The task is to find, among 11 crystals that contain tantalum, a crystal with a density of states near the Fermi level of 0.72 states/eV per atom, within 0.02 states/eV per atom. Candidates are calculated one after another with TPSS in VASP. The crystal structures had been relaxed with r2SCAN before these calculations.

The mean atomic mass is already known for each candidate and is listed below.

| candidate | mean atomic mass (u) |
|---|---|
| TiTaRu2 (P4/mmm) | 107.7 |
| HfTa2N3 (P-3m1) | 97.1 |
| Ca2TaFeO6 (P4/mmm) | 41.3 |
| Ta2Nb3N5 (C2/m) | 71.1 |
| HfTaPd2Si4 (Pm) | 85.6 |
| TaNbSi2 (R-3m) | 82.5 |
| HfTa2W2C5 (Imm2) | 96.8 |
| LuYZrTa (Pmm2) | 134.0 |
| TaAl (P3m1) | 104.0 |
| Ti2Ta2NbC5 (R3m) | 61.1 |
| Ta2WSi4Ge (Pmm2) | 91.3 |

Since earlier results for crystals that contain tantalum show that a higher mean atomic mass mostly comes with a higher density of states near the Fermi level, the candidates are chosen with this in mind. The search opens with HfTaPd2Si4. Its density of states near the Fermi level is 0.31 states/eV per atom. Since the value lies below the target, LuYZrTa follows, with its higher mean atomic mass of 134.0 u. It yields 1.05 states/eV per atom. The last two results indicate, by a linear estimate, a mean atomic mass of roughly 112.4 u. Among those left, TiTaRu2 with 107.7 u is nearest, and its result is 0.77 states/eV per atom. According to a straight line through the last two points, the target lies at a mean atomic mass of about 103.0 u. The remaining candidate closest to this is TaAl (104.0 u), giving 0.72 states/eV per atom. The result falls within the tolerance, and the search among the crystals stops here after four runs.